Problem: at which biaxial strain in the (001) plane does the mean nearest-neighbour distance of MgZn2O3 (C2/m) reach 2.1240 Å, within 0.0010 Å? I answer this with PBEsol calculations in VASP 6.6.1. For the calculations, I am limited to -1.5, -0.75, 0, +0.75 and +1.5 %.

I start at +1.5 %, which gives 2.1312 Å. With the value too high, I use the fact that stretching a crystal usually moves its atoms apart and pick +0.75 % next. This gives 2.1240 Å. The run at +0.75 % gives 2.1240 Å, which lies within the tolerance. So the answer is +0.75 %, found in two runs.